**Which of the crystals of space group P-6m2 that contain platinum has the formation energy we want**

Let's search 12 crystals of space group P-6m2 that contain platinum for one whose formation energy comes to -0.50 eV/atom, within 0.04 eV/atom, calculating one candidate at a time with PBEsol in VASP.

We can write down the volume per atom for each candidate, since earlier calculations already give it:

\begin{tabular}{lr}
\hline
candidate & volume per atom (Å³) \\
\hline
Pd4PtGe & 14.81 \\
Sr2AgPtAs2 & 23.70 \\
BaPtPb & 29.48 \\
YFePt4 & 17.19 \\
Pt4SiGe & 14.94 \\
NiPtRh6 & 13.46 \\
Pt3Ru3W2 & 14.38 \\
YFeNi3Pt & 14.32 \\
La2CdPtGe2 & 23.61 \\
NiPtIr6 & 13.88 \\
NiPtRu2 & 13.16 \\
NiPtRu6 & 13.22 \\
\hline
\end{tabular}

Here is what guides the choice: among crystals of space group P-6m2 that contain platinum, a larger volume per atom mostly goes with a lower formation energy, going by earlier results. We start with YFeNi3Pt, whose formation energy comes out as -0.33 eV/atom. The value is too high. A crystal with a larger volume per atom is taken next, YFePt4 (17.19 Å³), and gives -0.52 eV/atom. That matches -0.50 eV/atom, so the search ends here after two runs.